Here the task is to find which share of Zn replaced by Mg gives ZnTe (zinc blende) a band gap of 1.251 eV, within 0.040 eV, and PBEsol calculations in VASP 6.6.1 do the work. We're limited here, because the only settings available for a run are 0, 25, 50, 75 and 100 %.

We start at 25 %, which gives 1.326 eV. That's above the target. Since one run can't tell us the direction, we add a run at 50 %, which gives 1.529 eV.

Wrong direction, so we turn around and try 0 %, which gives 1.237 eV. This lands close enough to 1.251 eV, so we are done after three runs. For exactly 1.251 eV, interpolation between the runs gives about 3.9 %.